The entropy at 298 K of PbS (rock salt) should come to 42.82 J/(K·mol of atoms), within 0.10 J/(K·mol of atoms). I search over the pressure, with PBEsol in Quantum ESPRESSO. I can only run the calculation at 0, 1, 2 and 3 GPa.

Starting point 0 GPa. Result: 44.27 J/(K·mol of atoms).

Since the first run sat at an extreme setting and gave too high a value, only one direction is left to search. The next run used 2 GPa. It gave 42.78 J/(K·mol of atoms).

This is close enough to 42.82 J/(K·mol of atoms). The search ends after two runs.

Interpolating between runs, I expect exactly 42.82 J/(K·mol of atoms) at about 1.95 GPa.